This search uses PBE+D4 in VASP to calculate the ionisation energy of 8 films with (11-20) faces, one at a time, until one comes to 4.855 eV within 0.040 eV. The geometries come from an earlier relaxation with PBE. For every candidate, earlier calculations provide the band gap, listed below.

```
candidate           crystal structure                    film  band gap (eV)
AlAgTe2(11-20)                   R-3m                   8.2 Å           2.14
Cd2SeS(11-20)                    R-3m                   7.9 Å           0.27
LiAlS2(11-20)                     R3m                   3.8 Å           3.54
In4BiSbP2(11-20)                    –  9 Å, Bi at the surface           0.80
Al5As3P2(11-20)                   R3m                   4.0 Å           2.06
GaInSbAs(11-20)                  P3m1                   6.6 Å           0.75
Al2Ga2InSb5(11-20)                R3m                   8.9 Å           0.75
In2SbP(11-20)                       –  9 Å, Sb at the surface           0.85
```

Earlier results for films with (11-20) faces show that those with a larger band gap mostly have a higher ionisation energy, which helps guide the choice. The search opens with Al2Ga2InSb5(11-20), and the result is 4.687 eV. The result is below the target. Moving to a larger band gap, we try In2SbP(11-20) (0.85 eV), which gives 4.855 eV. This crystal fits the target, and the search ends here.